For NiRu (P3m1), the task is to tune the biaxial strain in the (0001) plane until the volume per atom is 12.28 Å³ to within 0.03 Å³. The calculations were done with PBE in VASP. Only -1.6, -0.8, 0, +0.8 and +1.6 % are available as settings for the runs, so intermediate values can't be checked directly.

I started at 0 % and got 12.57 Å³. The current value is too high, and stretching a crystal usually gives it more volume. That makes -0.8 % the sensible next step. It gave 12.42 Å³. The linear estimate from the last two runs is about -1.55 %. I used the nearest available setting, -1.6 %, and got 12.28 Å³. Good enough, as it's inside the tolerance, and the search ends there.